## Determination of the thickness of a film with (001) faces at which Nb (bcc) attains a target surface energy

Target: a surface energy of 2.569 J/m² (tolerance 0.010 J/m²) for Nb (bcc), adjusted through the thickness of a film with (001) faces. Method: PBE, VASP. Within this data set, the setting takes the values 6.6, 11.6, 16.5 and 21.5 Å only.

At 11.6 Å, the first calculation yields 2.365 J/m².

As the value is below the target and its dependence on the setting is not yet known, a further run was made at 21.5 Å, yielding 2.292 J/m².

The value departed further from the target. The next run was therefore made at 6.6 Å, on the other side, and yields 2.570 J/m².

The deviation from the target of 2.569 J/m² is within the tolerance, and the search ends after three runs.